Finding the biaxial strain in its plane that gives C (single layer) its desired mean nearest-neighbour distance

At which biaxial strain in its plane does the mean nearest-neighbour distance of C (single layer) reach 1.4316 Å, within 0.0020 Å? Calculations with PBEsol in VASP are used to answer this question. Within this study, a crystal can be computed at 0, +0.8, +1.6 and +3.2 % only.

The first run, at 0 %, gives 1.4207 Å.

It is well established that stretching a crystal usually moves its atoms apart. As the current result was too low, the setting +0.8 % was the sensible next choice, and it returned 1.4321 Å.

With this result inside the tolerance, the search is complete after two runs.